Dependence of the mean nearest-neighbour distance of Ta5V2SiC6 (R3m) on biaxial strain in the (0001) plane

To locate the biaxial strain in the (0001) plane that brings the mean nearest-neighbour distance of Ta5V2SiC6 (R3m) to 2.183 Å (tolerance 0.001 Å), we carried out a series of PBEsol calculations with the unnamed plane-wave code. Calculations are available only at the following settings: 0, +1, +2 and +3 %.

The first setting, +3 %, gives a value of 2.209 Å.

It is known that stretching a crystal usually moves its atoms apart. As the value so far was too high, the search moved to +2 %, where the result was 2.200 Å.

A straight line through the last two runs reaches the target at about +0.1 %. The nearest available setting, 0 %, gives 2.183 Å.

The result is within the tolerance, so no further runs were required.